To find which of 11 crystals of space group R3 had a band gap of 1.83 eV (tolerance 0.10 eV), I calculated the band gap candidate by candidate using VASP with PBE. The crystal structures had been relaxed with PBEsol before these calculations. Here is the mean atomic mass for each candidate, which was known beforehand.

\begin{tabular}{lr}
\hline
candidate & mean atomic mass (u) \\
\hline
ScCr2CuSe6 & 68.6 \\
AlGa2InSe6 & 75.5 \\
Li2NbBiO6 & 41.2 \\
InNi2PO6 & 35.9 \\
ZnCdSi2Se6 & 70.8 \\
InNi2SbO6 & 45.0 \\
Mg2VBO6 & 20.6 \\
AlGa2InO6 & 37.7 \\
Ru4SiGe3 & 81.3 \\
Al3InO6 & 29.2 \\
Li2BiSbO6 & 44.1 \\
\hline
\end{tabular}

I relied on a trend seen in earlier results for crystals of space group R3: a higher mean atomic mass mostly came with a smaller band gap.

My first pick was AlGa2InSe6, with a result of 0.00 eV. That was too low, so I took a crystal with a lower mean atomic mass next: InNi2SbO6, with a mean atomic mass of 45.0 u. It gave 0.28 eV. Since the value was too low, I went for Mg2VBO6, with a lower mean atomic mass of 20.6 u. It came out at 2.93 eV. From a linear estimate based on the last two results, the target corresponded to a mean atomic mass of roughly 30.7 u. The closest remaining candidate was Al3InO6, at 29.2 u, which gave 3.78 eV. The step to Al3InO6 led away from the target, against expectation, so the mean atomic mass did not tell the whole story. The search continued. Since the value was too high, I went for Li2BiSbO6, with a higher mean atomic mass of 44.1 u. It came out at 1.81 eV. Since that was close enough to 1.83 eV, this crystal was the one sought.